Which thickness of a film with (10-10) faces brings the minimum direct gap of BP (wurtzite) to a set value

At which thickness of a film with (10-10) faces does BP (wurtzite) have a minimum direct gap of 1.51 eV, within 0.02 eV? To find out, we run RPBE calculations in SIESTA at several settings. Before these calculations, the structures were relaxed with PBE, which is not the method used for the values themselves. Calculations are available only at 8.3, 11.1, 13.9 and 16.6 Å, so the answer has to be chosen from among these settings.

Starting at 8.3 Å, the result is 1.85 eV. We started at one end of the available settings, and the value there is too high. Only the settings on the opposite side can help, so the next run uses 13.9 Å and yields 1.57 eV.

Since the last step helped without reaching the target, we continue in the same direction to 16.6 Å. The result is 1.50 eV. With this result inside the tolerance, the search is finished.